**Searching crystals of space group P-3m1 that contain sulfur for a crystal with a given minimum direct gap**

Our aim is a crystal with a minimum direct gap of 1.089 eV, within 0.030 eV, among 10 crystals of space group P-3m1 that contain sulfur. We calculate candidates one after the other with PBE in FLEUR MaX-R8.1. These calculations start from structures that we relax beforehand with PBE+D3(BJ).

The table below lists the mean atomic mass of each candidate, which is already known.

| candidate | mean atomic mass (u) |
|---|---|
| Sn2Se3S | 84.4 |
| Al2SeS | 41.2 |
| Ga2SeS | 62.6 |
| Pt2SnS6 | 77.9 |
| MoSeS | 69.0 |
| WMoS4 | 68.0 |
| In2SeS | 85.2 |
| Sn3Se2S4 | 71.4 |
| HfSnS4 | 70.9 |
| Hf3SnS8 | 75.9 |

Among crystals of space group P-3m1 that contain sulfur, a higher mean atomic mass mostly goes with a smaller minimum direct gap, according to earlier results. The search uses this to pick candidates.

For Sn2Se3S, the first candidate, we get 0.861 eV. To bring the value up, we take Pt2SnS6, a crystal with a lower mean atomic mass of 77.9 u. The result is 1.074 eV. This is the crystal in question, and the search ends after two runs.